### Screening of crystals of space group R3 for a chosen formation energy

Using VASP 6.6.1 with PBEsol, the formation energy was computed candidate by candidate to find which of 11 crystals of space group R3 comes to -3.0940 eV/atom within 0.1000 eV/atom. From earlier calculations, the volume per atom is already known for every candidate. These values are collected below.

```
candidate      volume per atom (Å³)
BaCaScNbO6                   13.118
BaSr2Al3Ge3H3                19.418
Li2SbAsO6                    10.502
Co4Se5S3                     14.657
KLiTa2S6                     20.607
Mg2HfSiO6                     9.934
B6PN5                         6.800
Ag2WGeSe6                    22.113
Lu3Al4InO12                  10.084
Mn3SeO6                      10.688
FePt3Si4                     13.397
```

Since, for crystals of space group R3, a larger volume per atom has mostly been found together with a higher formation energy, this trend served as a guide for the choice.

The first candidate is BaSr2Al3Ge3H3, with a calculated formation energy of -0.5535 eV/atom. Too high. A crystal with a smaller volume per atom is chosen, Mg2HfSiO6 (9.934 Å³), and gives -3.0338 eV/atom. The search thus ends with this crystal, which meets the target within the tolerance.